Using SevenNet 0.13.0 with SevenNet-0, we calculate the volume per atom of 11 crystals with the half-Heusler structure one at a time until one comes within 0.3 Å³ of 16.2 Å³.

For guidance, the table below gives the known mean atomic mass of every candidate.

| candidate | mean atomic mass (u) |
|---|---|
| KAgO | 54.3 |
| YPtBi | 164.3 |
| ZrNiSn | 89.5 |
| AlCuAu | 95.8 |
| NbFeSb | 90.2 |
| YPdBi | 134.8 |
| HfRhSb | 134.4 |
| HfPdSn | 134.5 |
| AlInHg | 114.1 |
| YNiBi | 118.9 |
| HfCoSi | 88.5 |

Looking at earlier results for crystals with the half-Heusler structure, a higher mean atomic mass usually comes with a larger volume per atom. The search makes use of this. Starting with HfPdSn, the calculation gives 23.6 Å³. Too high, so a lower mean atomic mass is called for. The next choice is HfCoSi, at 88.5 u, and it yields 16.0 Å³. That makes it the crystal the search was after, and it ends after two runs.